This section searches 9 sheets that contain hafnium for a band gap of 5.0 eV, with a tolerance of 0.1 eV. The calculations use LDA in VASP and proceed candidate by candidate.

Earlier calculations give the mean nearest-neighbour distance of every candidate. These values are collected in the following table.

| candidate | form | mean nearest-neighbour distance (Å) |
|---|---|---|
| Hf3TiTe4Se4 | single layer | 2.646 |
| ZrHf2Se3S3 | single layer | 2.552 |
| HfVSeS3 | single layer | 2.394 |
| HfSnSe10 | single layer | 2.520 |
| ZrHfN2Cl2 | single layer | 2.298 |
| HfO2 | single layer | 2.072 |
| HfSe2 | 3 layers | 2.636 |
| HfPtSe10 | single layer | 2.525 |
| ZrHfSeS5 | single layer | 2.372 |

Among sheets that contain hafnium, a larger mean nearest-neighbour distance has in earlier results mostly gone together with a smaller band gap. The search draws on this tendency.

1. A first calculation for Hf3TiTe4Se4 gives a band gap of 0.0 eV.
2. The value lies below the target. A smaller mean nearest-neighbour distance is called for, and HfO2, at 2.072 Å, gives 4.9 eV.

The result for HfO2, 4.9 eV, meets the target. In total, two runs were needed.